**Identifying a crystal with a given band gap among crystals of space group P1 that contain nitrogen**

The aim was to find, among 15 crystals of space group P1 that contain nitrogen, a crystal whose band gap equals 1.64 eV to within 0.10 eV. Each candidate was calculated in turn using PBE in the unnamed code. The candidates and their known mean atomic masses are listed in the table below.

| candidate | mean atomic mass (u) |
|---|---|
| HfTiTaWN4 | 80.9 |
| Ta2N | 125.3 |
| H4C6NClO2 | 11.3 |
| Ga2In3B3N8 | 39.3 |
| Si3N | 24.6 |
| Zn2Ga3Si3N8 | 33.5 |
| LaTa2GeN3 | 87.9 |
| ScAl3N4 | 22.7 |
| GaN | 41.9 |
| YAl3N4 | 28.2 |
| Sc2NbV6Al3N12 | 30.7 |
| Sc5Al11N16 | 23.3 |
| PbHNO4 | 40.9 |
| Sc3In5N4O4 | 51.8 |
| AlIn2N3 | 49.8 |

Among crystals of space group P1 that contain nitrogen, earlier results show that a higher mean atomic mass generally goes with a smaller band gap. This trend guided the choice of candidates.

The initial candidate was YAl3N4, whose band gap came out at 2.81 eV. With the result above the target, the search moved to AlIn2N3, whose mean atomic mass is higher at 49.8 u, and obtained 0.80 eV. A linear estimate based on the two latest results puts the target near a mean atomic mass of 40.8 u. The nearest remaining candidate is PbHNO4, with 40.9 u, which yielded 2.87 eV. Linear estimation from the two most recent results points to a mean atomic mass of about 46.2 u. Among the remaining crystals, GaN, with 41.9 u, is closest and gave 1.60 eV. This crystal thus satisfies the target of 1.64 eV and concludes the search.